The biaxial strain in the (0001) plane at which AlGaIn2O6 (R3) reaches a target minimum direct gap

For AlGaIn2O6 (R3), we search for the biaxial strain in the (0001) plane at which the minimum direct gap equals 2.230 eV within 0.010 eV. All runs use PBEsol in SIESTA 5.4.2. Only -4.5, -3, -1.5 and 0 % are available as settings for the runs.

We start at 0 % and obtain 2.105 eV.

We start at the end of the available settings, and the value comes out too low. The remaining settings all lie on one side, so we take -3 % next and find 2.299 eV.

The last two runs, joined by a straight line, reach the target near -1.9 %. The run at -1.5 %, the nearest setting, returns 2.230 eV.

With this run the target 2.230 eV is met within the tolerance. The search is complete after three runs.